# Density among crystals that contain silicon

Which of 11 crystals that contain silicon has a density of 3.310 g/cm³, within a tolerance of 0.200 g/cm³? To answer this, the density is computed for each candidate in turn with PBE in VASP.

For all candidates, the mean atomic mass is available beforehand and appears in the table that follows.

| candidate | mean atomic mass (u) |
|---|---|
| Cs2NaLiSiO4 (P1) | 43.09 |
| Ti2PtWSi4 (Pm) | 73.37 |
| TiTaV2Si8 (C222) | 46.28 |
| TiIr6SiGe5 (P-6m2) | 122.49 |
| SiC3 (R3m) | 16.03 |
| NiRuSiGe (P4mm) | 65.12 |
| Co4NiSi10 (I4/m) | 38.35 |
| HfSi2C3 (P6_3mc) | 45.12 |
| LaZn3Si2 (P6/mmm) | 65.20 |
| HfSi2Ge3N8 (Pm) | 40.33 |
| PdSi2 (P6_3/mmc) | 54.20 |

The choice of candidates rests on earlier findings for crystals that contain silicon, according to which their mean atomic masses and densities mostly increase together. The initial candidate, Ti2PtWSi4, gives a value of 8.082 g/cm³. Since the value exceeds the target, the search turns to a crystal with a lower mean atomic mass, namely Co4NiSi10 (38.35 u). The result is 4.947 g/cm³. A linear estimate from the last two results puts the target near a mean atomic mass of 20.06 u. Of the candidates still available, SiC3, at 16.03 u, is closest, and its calculation yields 3.250 g/cm³. The result matches the target of 3.310 g/cm³, so this crystal is the one sought, found after three runs.